Using the strain along [001] under uniaxial stress to bring the volume per atom of Al4Ni3Cu (P4/mmm) to a chosen value

We wanted to find the strain along [001] under uniaxial stress at which Al4Ni3Cu (P4/mmm) had a volume per atom of 11.99 Å³, give or take 0.01 Å³. For that we ran PBEsol in VASP 6.6.1. Only the settings -1.5, 0, +1.5 and +3 % are admissible for the calculations.

To begin with we ran at +1.5 %, and the result was 12.05 Å³. At this point the value was too high. We knew that stretching a crystal usually gives it more volume, so we moved to 0 %, which gave 11.99 Å³. That was within the tolerance, so we stopped there.